The task is to find, among 12 aluminium-doped crystals, one whose maximum gap near the Fermi level is 0.8 eV, within 0.1 eV. I calculate candidates one by one with PBE in VASP 6.6.1.

Earlier calculations give the distance to the site's neighbours for each candidate, listed below.

```json
[
  {"candidate": "YScInN3", "crystal structure": "I4mm", "defect": "Al-doped, cell of 30 atoms", "mean distance to neighbours (Å)": 2.306},
  {"candidate": "CdZnS2", "crystal structure": "P-4m2", "defect": "Al-doped, cell of 32 atoms", "mean distance to neighbours (Å)": 2.314},
  {"candidate": "MgZnCd2Te4", "crystal structure": "I-4", "defect": "Al-doped, cell of 32 atoms", "mean distance to neighbours (Å)": 2.737},
  {"candidate": "Cd3SeS2", "crystal structure": "P3m1", "defect": "Al-doped, cell of 36 atoms", "mean distance to neighbours (Å)": 2.443},
  {"candidate": "MgSiO3", "crystal structure": "R32", "defect": "Al-doped, cell of 40 atoms", "mean distance to neighbours (Å)": 1.932},
  {"candidate": "BSb", "crystal structure": "–", "defect": "Al-doped, sheet, cell of 32 atoms", "mean distance to neighbours (Å)": 2.596},
  {"candidate": "Ge3N4", "crystal structure": "I-43d", "defect": "Al-doped, cell of 28 atoms", "mean distance to neighbours (Å)": 1.875},
  {"candidate": "Mg5ZnO6", "crystal structure": "P2/m", "defect": "Al-doped, cell of 48 atoms", "mean distance to neighbours (Å)": 1.998},
  {"candidate": "RuGeS", "crystal structure": "Pmn2_1", "defect": "Al-doped, cell of 24 atoms", "mean distance to neighbours (Å)": 2.524},
  {"candidate": "Cd5Te4S", "crystal structure": "R3m", "defect": "Al-doped, cell of 30 atoms", "mean distance to neighbours (Å)": 2.680},
  {"candidate": "Na6Sn2S7", "crystal structure": "C2/c", "defect": "Al-doped, cell of 30 atoms", "mean distance to neighbours (Å)": 2.257},
  {"candidate": "Si2PbN4", "crystal structure": "I-42d", "defect": "Al-doped, cell of 28 atoms", "mean distance to neighbours (Å)": 1.900}
]
```

For aluminium-doped crystals, earlier results show the maximum gap near the Fermi level mostly falling as the distance to the site's neighbours rises. I use this to pick the next candidate.

1. For Al-doped Cd5Te4S, the first candidate, the maximum gap near the Fermi level comes out at 0.3 eV.
2. The value is too low. Next is Al-doped BSb, with a smaller distance to the site's neighbours of 2.596 Å, and it gives 0.7 eV.

This meets the target 0.8 eV within the tolerance, and the search ends with this crystal.